**Finding the share of Nb replaced by V that sets the lattice parameter b of NbO2 (I4_1/amd)**

We ask at which share of Nb replaced by V the lattice parameter b of NbO2 (I4_1/amd) reaches 5.55 Å, within 0.02 Å. LDA calculations in VASP answer this. Calculations are available only at 0, 25, 50, 75 and 100 %.

The first run, at 75 %, gives 5.32 Å. This is too low. One run does not show which way to go. A second run at 50 % gives 5.43 Å. The last two runs suggest, by a straight line, about 23 %. The closest setting we can use is 25 %. It yields 5.56 Å. This value is close enough to 5.55 Å. The search is complete after three runs.